Which of 10 crystals of space group P-42_1m has a band gap of 3.10 eV, to within 0.10 eV? Each candidate is calculated in turn with PBEsol in VASP.

The formation energy of each candidate, known from earlier calculations, is listed below.

| candidate | formation energy (eV/atom) |
|---|---|
| Sb3Se2 | 0.0597 |
| HfSnO4 | -2.6735 |
| ZrHfN | -1.4059 |
| Cr3GeP | 0.0739 |
| BaTeS2 | -1.1474 |
| MgTa2O6 | -2.9352 |
| Hg3Se2 | -0.0076 |
| IrRuO4 | -1.0361 |
| YAgTe2 | -0.9090 |
| Zn2Cd2TeSeS2 | -0.5644 |

Earlier results for crystals of space group P-42_1m show that those with a higher formation energy mostly have a smaller band gap, which guides the choice of candidate.

The search starts with ZrHfN, which gives 0.00 eV. The result falls short of the target, so a crystal with a lower formation energy is needed. MgTa2O6, with -2.9352 eV/atom, gives 3.16 eV. That matches the target of 3.10 eV, and the search stops after two runs.